My aim was to find the biaxial strain in the (0001) plane for which the volume per atom of K4HgCS (R3m) comes to 30.789 Å³ with an accuracy of 0.090 Å³. I did this with PBE in SIESTA. Runs were possible only at -2, -1, 0, +1 and +2 %, so I had to choose from these values.

For a starting point I chose 0 %. This gave 30.505 Å³.

Because stretching a crystal usually gives it more volume, and my value was too low, I tried +1 % next and obtained 30.967 Å³. I found no setting that works. The neighbouring settings 0 % and +1 % give results on either side of 30.789 Å³, yet both are outside the tolerance. Of the two, +1 % comes closest with 30.967 Å³, and a linear estimate puts the target at about +0.6 %.